Searching crystals that contain silicon for a target density

Which of 10 crystals that contain silicon has a density of 2.59 g/cm³, within 0.10 g/cm³? We answer this by calculating one candidate at a time with PBE in VASP 6.6.1. The table below lists the mean atomic mass of each candidate, which is already known.

| candidate | structure | mean atomic mass (u) |
|---|---|---|
| SiB5 | I4/mmm | 14 |
| Sc4SiN | P4/mmm | 37 |
| TaSi | P4/nmm | 105 |
| Nb2Si2O | P-3m1 | 52 |
| GaSi3 | P6_3/mmc | 38 |
| SiB2 | P6/mmm | 17 |
| SiBN | P-6m2 | 18 |
| In2SiH2 | P6/mmm | 52 |
| MgSi4N | F-43m | 25 |
| Si3SnSe4 | Pm-3m | 65 |

The choice is guided by earlier results for crystals that contain silicon. In those, crystals with a higher mean atomic mass mostly show a higher density.

We start with MgSi4N and obtain a density of 2.86 g/cm³.

Too high. The next candidate should have a lower mean atomic mass, so we take SiBN, whose mean atomic mass is 18 u. Result: 2.82 g/cm³.

The result is above the target. We therefore choose a candidate with a lower mean atomic mass, namely SiB5 (14 u), and obtain 2.55 g/cm³.

The search ends with SiB5, whose value of 2.55 g/cm³ meets the target of 2.59 g/cm³, after three runs.